Finding the biaxial strain in the (001) plane for a target density in TiO2 (I4_1/amd)

The task is to find the biaxial strain in the (001) plane that gives TiO2 (I4_1/amd) a density of 3.786 g/cm³. The result may differ from the target by 0.006 g/cm³. Each run uses PBE in the unnamed code. The only settings that can be computed are -3, -1.5, 0, +1.5 and +3 %.

A first calculation at +3 % yields 3.713 g/cm³. The current value is too low. From physics, stretching a crystal usually lowers its density. The search therefore moves to +1.5 %. This run gives 3.756 g/cm³. A straight line through the last two runs reaches the target at about +0.5 %. The nearest available setting is 0 %. It gives 3.789 g/cm³. With 3.789 g/cm³ at 0 %, the target is met. The search took three runs.